Which of 10 crystals that contain nickel has a maximum zone-centre phonon frequency without LO shift of 268.1 cm⁻¹, within 6.0 cm⁻¹? We calculate the maximum zone-centre phonon frequency without LO shift for one candidate at a time with LDA in the unnamed plane-wave code. From earlier calculations, we have the following values of volume per atom for the candidates.

| candidate | structure | volume per atom (Å³) |
|---|---|---|
| NiPt | CsCl type | 12.43 |
| NiIrSi | half-Heusler | 13.49 |
| AlNi2Mo | Heusler | 12.14 |
| Co3Ni2Si10 | C2/m | 12.33 |
| MnAlNiIr | Pmmm | 12.36 |
| InNiCuPd | Pmmm | 13.44 |
| NiSiAs | half-Heusler | 14.48 |
| NiCu2Hg | P4/mmm | 12.65 |
| GaNiAs | half-Heusler | 14.71 |
| MnNiS2 | R-3m | 13.14 |

For crystals that contain nickel, a larger volume per atom has mostly gone along with a lower maximum zone-centre phonon frequency without LO shift in earlier results. That trend guides which candidate to try.

The search opens with Co3Ni2Si10, and its maximum zone-centre phonon frequency without LO shift is 418.9 cm⁻¹. Too high, so a larger volume per atom is called for. The next choice is NiSiAs, at 14.48 Å³, and it yields 234.9 cm⁻¹. That is too low, so we turn to a crystal with a smaller volume per atom: NiIrSi, whose volume per atom is 13.49 Å³. It gives 270.5 cm⁻¹. This crystal fits the target of 268.1 cm⁻¹, which ends the search.